# Selecting among crystals of space group Cmmm by their maximum atomic spin moment

Which of 13 crystals of space group Cmmm has a maximum atomic spin moment of 2.91 μB, within 0.10 μB? The maximum atomic spin moment was calculated for one candidate at a time with PBE+U in VASP.

Values of the volume per atom from earlier calculations are available for all candidates and are shown in the table.

```
candidate,volume per atom (Å³)
EuAuSiGe2,22.0
Sr2Ni2CuO5,13.5
Sr2La2Cr4O11,12.8
NaCr2Cu3F12,12.8
Y4NiAgO8,13.2
Sr4HfCr3O12,12.3
Na4MgCo3F12,13.0
Ba2LuMn4O8,14.8
Rb4Mn3CdF12,16.6
Li5VF8,10.5
Sr2LaFe4O8,14.4
Rb4MnFe3F12,15.5
Ni5AgF12,12.1
```

In earlier results for crystals of space group Cmmm, crystals with a larger volume per atom have mostly shown a larger maximum atomic spin moment. This observation is used to choose among the candidates.

The first candidate is EuAuSiGe2, whose maximum atomic spin moment comes out as 6.72 μB. As the result exceeds the target, the search moves to a smaller volume per atom. The next candidate, Rb4MnFe3F12 (15.5 Å³), yields 4.69 μB. The value lies above the target. Sr2La2Cr4O11, whose volume per atom is smaller at 12.8 Å³, is therefore calculated next and gives 2.87 μB. The result falls within the tolerance, so this crystal is the one that was looked for, and the search ends after three runs.